### Search over pressure for a target mean nearest-neighbour distance in AgAuPd6Sn4 (P-3m1)

The aim is to find the pressure that brings the mean nearest-neighbour distance of AgAuPd6Sn4 (P-3m1) to 2.721 Å, within 0.002 Å. We answer this with PBE in VASP. The available settings are limited to 0, 1.5, 3 and 6 GPa.

Our starting point is 0 GPa, with a result of 2.765 Å. We know that pressure usually brings the atoms closer together. As the present value is too high, the search continues with 1.5 GPa and obtains 2.753 Å. From a straight line through the two most recent runs, the target lies at roughly 5.5 GPa. At 6 GPa, the closest available setting, we find 2.721 Å. The search therefore ends after three runs, since the result falls within the tolerance.